This search goes through 11 films that contain tin for a surface energy of 0.90 J/m², within 0.03 J/m². LDA calculations in CP2K treat one candidate at a time. Below is the mean nearest-neighbour distance for each candidate, as found in earlier calculations.

```
candidate        crystal structure    film  mean nearest-neighbour distance (Å)
CdSnTe2(11-20)                R-3m   4.4 Å                                 2.81
Si2Ge2SnC(010)                Imm2   3.8 Å                                 2.25
TiSnS4(110)                   Imma   7.5 Å                                 2.36
Si2Sn(110)                I4_1/amd   7.0 Å                                 2.46
MgSnO3(0001)                   R-3  14.1 Å                                 2.00
CuAg2Sn(100)                Pmn2_1   6.9 Å                                 2.76
Cu2AgSn(11-20)               P-6m2   4.1 Å                                 2.47
Sn3Te2Se(010)                 C2/m  19.7 Å                                 2.92
CdSnAs2(11-20)                R-3m   4.0 Å                                 2.51
GeSnTeS(11-20)                 R3m   4.2 Å                                 2.55
SnPbTeSe(11-20)                R3m   6.6 Å                                 2.76
```

Among films that contain tin, a larger mean nearest-neighbour distance has mostly gone with a lower surface energy in earlier results. The choice follows this trend.

Starting with MgSnO3(0001) gives 1.22 J/m². Since the value is too high, TiSnS4(110) is tried next for its larger mean nearest-neighbour distance of 2.36 Å. It gives 0.48 J/m². The last two results, joined by a straight line, reach the target at a mean nearest-neighbour distance of about 2.16 Å. Of those left, Si2Ge2SnC(010) (2.25 Å) is closest. It gives 0.95 J/m². After three runs, no match has been found. The results and the guiding rule place the mean nearest-neighbour distance of the wanted crystal between 2.25 Å and 2.36 Å, but no untried candidate lies in that interval. The nearest value came from Si2Ge2SnC(010): 0.95 J/m².